### Searching crystals of space group I-4m2 for a target formation energy

The task is to find, among 10 crystals of space group I-4m2, a crystal whose formation energy is -2.77 eV/atom within 0.10 eV/atom. Calculations with PBEsol in GPAW 26.7.0 treat one candidate after another. The table lists the volume per atom of every candidate, taken from earlier calculations.

```json
[
  {"candidate": "In2BBi2P", "volume per atom (Å³)": 27.33},
  {"candidate": "SiO2", "volume per atom (Å³)": 21.39},
  {"candidate": "KScF4", "volume per atom (Å³)": 16.19},
  {"candidate": "LaNbSi2O8", "volume per atom (Å³)": 11.85},
  {"candidate": "GeBiSbSe4", "volume per atom (Å³)": 25.99},
  {"candidate": "Mg3SeS2", "volume per atom (Å³)": 23.69},
  {"candidate": "Ti4PC", "volume per atom (Å³)": 15.32},
  {"candidate": "BaFeCoAs2", "volume per atom (Å³)": 18.96},
  {"candidate": "In2SnTe4", "volume per atom (Å³)": 30.89},
  {"candidate": "LaCoCuSi2", "volume per atom (Å³)": 16.21}
]
```

Within crystals of space group I-4m2, earlier results link a larger volume per atom to a higher formation energy in most cases. This points the search to the next candidate.

We begin with Ti4PC. Its formation energy comes out as -0.53 eV/atom. This is too high, so a crystal with a smaller volume per atom is next: LaNbSi2O8, with 11.85 Å³. It gives -2.82 eV/atom. Its value matches the target of -2.77 eV/atom within the tolerance, so this is the crystal the search looked for.